For Tl2CuPb2O6 (I4/mmm), the question is which pressure brings the lattice parameter c to 22.48 Å, within 0.03 Å. This is answered by calculations with r2SCAN in the unnamed plane-wave code. Runs are limited to 0, 2.5, 5 and 7.5 GPa, and no intermediate settings are available.

We begin at 0 GPa, which gives 22.91 Å. So far the value is too high. It is known that pressure usually shortens the lattice parameters. The search therefore moves to 2.5 GPa, which gives 22.68 Å. A linear estimate from the last two results places the target near 4.7 GPa. We therefore run at 5 GPa, the closest available setting, and obtain 22.48 Å. With 22.48 Å at 5 GPa, the target is reached, and the search stops after three runs.